## Adjustment of the minimum direct gap of MoS2 (R3m) by number of layers

This entry records the search for the number of layers at which the minimum direct gap of MoS2 (R3m) reaches 1.77 eV, within 0.02 eV. Each run is an LDA calculation performed in GPAW 26.7.0. All structures used here were previously relaxed with PBE+D3(BJ). Calculations are available only at the following settings: 1, 2, 3 and 5 layers.

The first run, at 5 layers, gives 1.40 eV.

At the extreme setting used first, the value was too low. This leaves only the settings on one side to be tried. The run at 3 layers gives 1.59 eV.

Since the value approached the target without reaching it, the next setting, 2 layers, lies further in the same direction. The result is 1.68 eV.

Although the last step brought the value closer to the target, it was insufficient, and a run at 1 layer, further along, follows. It yields 1.78 eV.

The deviation from the target is within the tolerance, and the search stops here.